## A search over strain along [001] under uniaxial stress for a chosen density of Ba2LuCu3O6 (P4/mmm)

To find the strain along [001] under uniaxial stress at which Ba2LuCu3O6 (P4/mmm) had a density of 6.739 g/cm³, within 0.008 g/cm³, a series of PBE calculations was run in VASP 6.6.1. Runs were possible at 0, +0.8, +1.6 and +2.4 % and at no intermediate or further settings.

The search began at 0 %, which gave 6.758 g/cm³. At this stage the result was too high. It is known that stretching a crystal usually lowers its density, so the search moved to +1.6 %. There the value was 6.678 g/cm³.

The target lay between the results at 0 % and +1.6 %, so the next run was made at +0.8 %, which gave 6.718 g/cm³. The target of 6.739 g/cm³ lay between the results for 0 % and +0.8 %, which were neighbouring settings, but neither result was within the tolerance. The closer of the two was 0 %, with 6.758 g/cm³. A straight line between the two results reached the target at about +0.38 %.